The search covers 11 crystals of space group P-3m1 that contain arsenic and looks for a minimum optical phonon frequency of 57 cm⁻¹, allowing 2 cm⁻¹. Candidates are calculated singly with PET-OMAD-S, using UPET 0.3.1. Each candidate's mean atomic mass is already known and serves as a guide. The values are listed below.

```
candidate   mean atomic mass (u)
SrCd2As2                      92
BaSrPt2As2                   127
CaCd2As2                      83
SrHg2As2                     128
BaPb2As2                     140
CaBe2As2                      42
CaZn2As2                      64
AlIn2As3                      80
BaMg2As2                      67
BaCd2As2                     102
SrZn2As2                      74
```

In earlier results for crystals of space group P-3m1 that contain arsenic, crystals whose mean atomic mass is higher mostly have a minimum optical phonon frequency that is lower, which serves as a guide for the selection. Beginning with CaCd2As2, the workflow obtains a minimum optical phonon frequency of 65 cm⁻¹. Since the result lies above the target, a crystal with a higher mean atomic mass is taken next: BaCd2As2, at 102 u, which gives 56 cm⁻¹. This crystal is therefore the one the search was looking for, and the search ends after two runs.